Aim of this series: the volume per atom giving Nb (diamond) a pressure of 59.6 GPa within 3.0 GPa, found from runs with LDA in VASP 6.6.1. The runs were limited to 16.775, 20.984, 22.892, 23.845, 24.799, 25.753 and 26.707 Å³. No other settings were possible.

First run at 20.984 Å³: 13.6 GPa. Result too low. Because a smaller volume means a higher pressure, the search moved to 16.775 Å³, which returned 59.2 GPa. This result was close enough to the target of 59.6 GPa, within the tolerance, and the search was finished.